The question was at which share of Ge replaced by Si the density of NiPd2PtGe4 (Pm) reaches 9.70 g/cm³, within 0.07 g/cm³. We answered it with PBE calculations in SIESTA. The possible settings were 0, 25, 50, 75 and 100 %, and runs were restricted to these.

At 75 %, the first calculation gave 8.65 g/cm³. The value fell short of the target. To find the direction, we added a run at 100 % and obtained 8.25 g/cm³. Following a straight line through the last two points, the target should be reached near 9 %. We used 0 %, the nearest available setting, and obtained 9.71 g/cm³. That result met the target of 9.70 g/cm³, and no further runs were made.